Screening crystals that contain titanium for a prescribed volume per atom

The aim is to find, among 10 crystals that contain titanium, a crystal whose volume per atom is 11.9 Å³ within 0.3 Å³. Each candidate is calculated in turn with SevenNet-0 in SevenNet.

For all candidates, the mean atomic mass is known in advance, as listed below.

```
candidate,mean atomic mass (u)
Ti3Al3C5 (P6_3/mmc),25.87
TiAl2Cu (Imm2),41.34
TiIr (CsCl type),120.04
Hf2Ti3N5 (C2/m),57.06
TiB2 (P6/mmm),23.16
ZrHfTi2Si4 (Pm),59.72
Sr2ZrTiS6 (P-3m1),50.67
HfTiSi2O8 (Immm),34.21
Ti3Cu2 (I4/mmm),54.14
Ti2Sb2O7 (Fd-3m),41.02
```

Earlier results are available for crystals that contain titanium. They show that the volume per atom mostly rises with the mean atomic mass, so a higher mean atomic mass points to a larger volume per atom. This guides the selection.

Starting with HfTiSi2O8, the result is 9.8 Å³. The value lies below the target. The next choice is Sr2ZrTiS6, with a higher mean atomic mass of 50.67 u. It gives 24.3 Å³. A linear estimate from the last two results places the target near a mean atomic mass of 36.59 u. The closest remaining candidate is Ti2Sb2O7, at 41.02 u, which gives 12.3 Å³. The search ended without a match after three runs. Based on the results so far and the search rule, the sought crystal should have a mean atomic mass between 34.21 u and 41.02 u. None of the untried candidates falls in this range. The closest result was that of Ti2Sb2O7, with 12.3 Å³.